Here the goal is a density of 6.794 g/cm³ for ZnCuSn2O6 (R3), to within 0.030 g/cm³, by adjusting the pressure. I did the calculations with MACE-MPA-0 in MACE 0.3.16. I can only run the calculations at 0, 4, 8 and 16 GPa, so the answer has to come from one of those settings.

First I tried 0 GPa. That gives 6.485 g/cm³. So far the value is too low. We know that pressure raises the density, so the next setting I tried was 8 GPa. It gave 6.800 g/cm³. That is within the tolerance, so I stopped there. An interpolation between the runs puts the exact value of 6.794 g/cm³ at about 7.85 GPa.